Among 12 crystals of space group R32, we looked for a maximum zone-centre phonon frequency without LO shift of 1041.06 cm⁻¹, within 3.00 cm⁻¹. The maximum zone-centre phonon frequency without LO shift was computed with rigid-ion Morse in LAMMPS for one candidate at a time.

The table gives the mean atomic mass, known beforehand for all candidates.

\begin{tabular}{lr}
\hline
candidate & mean atomic mass (u) \\
\hline
SrGeO3 & 41.65 \\
SrTiAl2O6 & 28.54 \\
ZnSnO3 & 46.42 \\
ZnSiO3 & 28.29 \\
BaZrAl2O6 & 37.85 \\
SrSc2ZrO6 & 36.48 \\
CaTiAl2O6 & 23.79 \\
SrAl2SnO6 & 35.63 \\
SiO2 & 20.03 \\
BaSc2TiO6 & 37.11 \\
BaAl2SnO6 & 40.60 \\
MgSiO3 & 20.08 \\
\hline
\end{tabular}

The choice of candidates followed a trend from earlier results for crystals of space group R32. In these, the maximum zone-centre phonon frequency without LO shift mostly falls as the mean atomic mass rises.

The first candidate is BaAl2SnO6. Its maximum zone-centre phonon frequency without LO shift is 847.48 cm⁻¹.

The value is too low. The next candidate, SiO2, has a lower mean atomic mass of 20.03 u and gives 1041.75 cm⁻¹.

The result lies within the tolerance. This crystal is the one sought for a target of 1041.06 cm⁻¹, found after two runs.